The goal is a band gap of 1.27 eV for ZnSnO2 (P4mm), within 0.03 eV, by adjusting the pressure. The runs below were done with rVV10 in the unnamed code. Only the following settings can be run: 0, 1.5, 3, 4.5 and 6 GPa.

The first run, at 0 GPa, gives 1.43 eV. At an end of the range, the first value was too high. There is nothing further out to try, so the search steps inward to 1.5 GPa, where the value is 1.26 eV.

This result is close enough to 1.27 eV, and the search ends after two runs. Exactly 1.27 eV would lie at about 1.41 GPa, judging by interpolation between the runs.